## ZrTi2PdSi4 (Pm): biaxial strain in the (010) plane required for a target volume per atom

At which biaxial strain in the (010) plane does the volume per atom of ZrTi2PdSi4 (Pm) come to 15.869 Å³, within 0.010 Å³? This is determined with PET-OMat-S in UPET. Computations were restricted to 0, +0.5, +1 and +1.5 %.

Starting at 0 %, the result is 15.711 Å³.

The value so far is too low. Since stretching a crystal usually gives it more volume, the next setting is +1 %, which gives 15.865 Å³.

The target of 15.869 Å³ is thus met within tolerance, after two runs.